Finding which of the crystals of three elements reach a wanted band gap

Among 15 crystals of three elements, a crystal with a band gap of 5.57 eV is sought, with a tolerance of 0.10 eV. Each candidate is calculated in turn, using r2SCAN in GPAW. Before these calculations, all structures were relaxed with PBEsol.

The mean atomic mass of each candidate is already known and listed below.

```
candidate	structure	mean atomic mass (u)
ScHF2	P4/mmm	21
GaAl3As4	P-43m	56
LuAlO3	P3m1	50
ZrTaSi4	F222	64
NaBiS2	R-3m	74
CsCrBr3	C2/m	85
Cu2BrCl	P-4m2	61
ZrHfN2	Pmmn	74
BaTiO3	Amm2	47
GeSnO4	P-4m2	43
TaSbO5	Pm	55
Li8ZrO6	R-3	16
ZrInCu2	Heusler	83
Zr3Ta3C4	P3m1	86
NiPdSi2	Pmc2_1	55
```

Among crystals of three elements, a higher mean atomic mass mostly goes with a smaller band gap, as earlier results show. The search uses this to choose the next candidate. The first calculation is for ZrHfN2. It yields a band gap of 0.00 eV. Being below the target, this calls for a candidate with a lower mean atomic mass. Li8ZrO6, at 16 u, gives 5.59 eV. The target was 5.57 eV, and this result lies within the tolerance. This crystal is therefore the one that was sought.